## Search over pressure for a target lattice parameter c in TaNbSe3 (P2_1/m)

At which pressure does the lattice parameter c of TaNbSe3 (P2_1/m) come to 9.35 Å, within 0.02 Å? We answer this with PBE runs in SIESTA. The only settings we can calculate are 0, 2, 4 and 6 GPa.

First run at 6 GPa: 9.18 Å. The value so far is too low. Since pressure usually shortens the lattice parameters, the next run moves to 2 GPa, which gives 9.30 Å.

A straight line through the last two runs reaches the target at about 0.3 GPa. The nearest available setting is 0 GPa, and it gives 9.38 Å. Between the neighbouring settings 0 GPa and 2 GPa, the result passes 9.35 Å, but neither run lands within the tolerance. The closest setting is 0 GPa with 9.38 Å. A linear estimate places the target at roughly 0.8 GPa.